Task: among 12 crystals of space group Amm2, identify one whose electronic permittivity is 5.72 to within 0.10. The electronic permittivity is obtained with PBE calculations in VASP 6.6.1, one crystal at a time.

For reference, earlier calculations provide the band gap of every candidate:

| candidate | band gap (eV) |
|---|---|
| PbTiO3 | 2.2 |
| Li2TaNbO6 | 3.4 |
| Li8SiGeO8 | 4.5 |
| KTaO3 | 2.2 |
| Sr2ZrHfO6 | 3.6 |
| BaCaTi2O6 | 2.3 |
| LiTaO3 | 2.7 |
| NaTaO3 | 2.3 |
| Ag5PS4Cl2 | 1.3 |
| ZnBe3O4 | 3.5 |
| RbTaO3 | 2.4 |
| WMoO6 | 1.4 |

Among crystals of space group Amm2, a larger band gap has mostly gone with a lower electronic permittivity in earlier results, and we use this to choose.

1. The first candidate is RbTaO3. Its electronic permittivity comes out at 5.12.
2. The result is too low, so a crystal with a smaller band gap comes next: PbTiO3, with a band gap of 2.2 eV. It gives 7.00.
3. Since the value exceeds the target, we choose a larger band gap: BaCaTi2O6 (2.3 eV), which gives 5.66.

We have found the crystal matching 5.72, after three runs.